The mean nearest-neighbour distance of GaAg2BS4 (I-4) should reach 2.1470 Å within 0.0050 Å. The share of S replaced by Se is varied to find the point. Method: LDA, program: CP2K 2026.2. The choice is limited to 0, 25, 50, 75 and 100 %. Runs at other settings are not possible.

At 100 %, the first calculation gives 2.2363 Å. Run one was at an extreme setting. The value was above the target. Only one direction is left to search. 75 % was tried next. Result: 2.1561 Å. The change was in the right direction. A further step to 50 % gives 2.1441 Å. This is within the tolerance. The search ends here.